Among 13 crystals of space group P4/mmm, which one has a bulk modulus of 115.4 GPa, to within 6.0 GPa? Candidates are calculated one after the other with MACE-MPA-0+D3(BJ) in MACE 0.3.16.

For all candidates, the formation energy has already been calculated. The values are collected below.

| candidate | formation energy (eV/atom) |
|---|---|
| Ba2InSbO6 | −2.335 |
| NaAgO | −0.836 |
| LaLuAl2O6 | −3.493 |
| Sr2ZrPbO6 | −2.646 |
| Sr2InSbO6 | −2.324 |
| Ca2TiSnO6 | −2.824 |
| Ba2HfTiO6 | −3.459 |
| CsBaBr2Cl | −2.321 |
| Ba2YTaO6 | −3.333 |
| Ba2ZrPbO6 | −2.703 |
| Ca2ZrPbO6 | −2.492 |
| K4NiPtH4 | −0.191 |
| BaSrTeO | −1.832 |

Earlier results for crystals of space group P4/mmm show that those with a higher formation energy mostly have a lower bulk modulus. This relation is used to guide the choice of candidates.

The first calculation is carried out for NaAgO and yields a bulk modulus of 48.1 GPa. This is too low, so a crystal with a lower formation energy is chosen next: BaSrTeO, with a formation energy of −1.832 eV/atom. It gives 41.1 GPa. Contrary to expectation, the result for BaSrTeO is further from the target. The formation energy alone does not account for the behaviour, and the search continues. As the result is too low, a candidate with a lower formation energy is taken next. For Ca2TiSnO6 (−2.824 eV/atom), the calculation gives 177.6 GPa. A linear estimate from the two most recent results puts the target near a formation energy of −2.372 eV/atom. The nearest remaining candidate is Ba2InSbO6 (−2.335 eV/atom), which yields 118.8 GPa. This crystal is therefore the one sought, and the search ends after four runs.